The aim is to find, among 10 single layers that contain sulfur, one with an electron affinity of 5.8 eV (tolerance 0.1 eV). Candidates are calculated one by one using PBE in GPAW with local orbitals. For each candidate, the band gap is already known from earlier calculations and is given here.

\begin{tabular}{lr}
\hline
candidate & band gap (eV) \\
\hline
Zr4Se7S & 0.406 \\
ZrSnSe2S2 & 0.000 \\
Sb2S3 & 1.286 \\
Bi4Te2Se3S & 0.835 \\
Ga6TeSe3S2 & 1.956 \\
ZrHf3S8 & 1.151 \\
Pb4SO3 & 1.527 \\
In6TeSe3S2 & 1.484 \\
Al6TeSe3S2 & 1.993 \\
WMoS4 & 1.653 \\
\hline
\end{tabular}

Earlier results for single layers that contain sulfur show that those with a larger band gap mostly have a smaller electron affinity, and this guided the choice of candidates.

1. Starting with Sb2S3, the calculated electron affinity is 4.2 eV.
2. As the result falls short of the target, the next candidate has a smaller band gap. Zr4Se7S (0.406 eV) yields 5.2 eV.
3. The value is below the target, so ZrSnSe2S2 is chosen for its smaller band gap of 0.000 eV. Its result is 6.2 eV.

The search was closed at this point. Its rule, together with the values found so far, narrows the band gap of the crystal sought to between 0.000 eV and 0.406 eV. None of the candidates still untried lies within that range, and the closest result remains ZrSnSe2S2's, at 6.2 eV.